This search asks which strain along [001] under uniaxial stress gives ZrO2 (I4_1/amd) a band gap of 3.911 eV, with a tolerance of 0.007 eV. The answer comes from a series of calculations with PBE in FLEUR MaX-R8.1. Before these calculations, the crystal structures had already been relaxed with a different method, PBEsol. Only -2.25, -1.5, -0.75 and 0 % are available as settings for the runs, and any answer must be chosen from among them.

The first run is made at 0 % and gives a value of 3.962 eV. Since the first run sat at the edge of the available settings and its value was too high, all remaining candidates lie on one side. Of these, -0.75 % comes next, and it gives 3.928 eV. The last step went in the right direction but not far enough, so we continue further to -2.25 %. This gives 3.848 eV. The target is bracketed by the runs at -2.25 % and -0.75 %. A run at -1.5 %, between them, gives 3.892 eV. No setting hits the target 3.911 eV within the tolerance. It lies between the results for -1.5 % and -0.75 %, two neighbouring settings, and -0.75 % is the nearer of them, with 3.928 eV. A straight line between those two results would meet the target at about -1.10 %.